Screening crystals that contain palladium by maximum atomic spin moment

There are 10 crystals that contain palladium to choose from. We want one whose maximum atomic spin moment is 0.753 μB, within 0.080 μB, and we calculate one candidate at a time with LDA in GPAW 26.7.0. The crystal structures were relaxed beforehand with PBEsol, a different method from the one used for these values.

Before we begin, it helps to see what is known. Earlier calculations give the following densities of states near the Fermi level for the candidates.

| candidate | structure | DOS within 0.2 eV of the Fermi level (states/eV per atom) |
|---|---|---|
| Fe2NiPd | P3m1 | 1.033 |
| Co2Pd | CdI2 type | 0.863 |
| Co3Ni2Pd3 | Pmm2 | 1.231 |
| Co5Pd2 | C2/m | 1.072 |
| CeHgPd | P-62m | 2.644 |
| FePd | NiAs type | 0.769 |
| Ni3Pd | Imm2 | 1.951 |
| Co4PdPt5 | P4/m | 1.492 |
| ZnCo3PdPt3 | P4mm | 1.044 |
| VPd4Ge | P-6m2 | 0.995 |

For crystals that contain palladium, earlier results suggest a pattern. Where the density of states near the Fermi level is higher, the maximum atomic spin moment is mostly smaller. We let this guide the search.

The first candidate is CeHgPd, which gives 0.400 μB. That is too low, so next we pick a crystal with a lower density of states near the Fermi level: Ni3Pd, at 1.951 states/eV per atom. It gives 0.707 μB. This is within the tolerance of the target, so this crystal is the one we were looking for.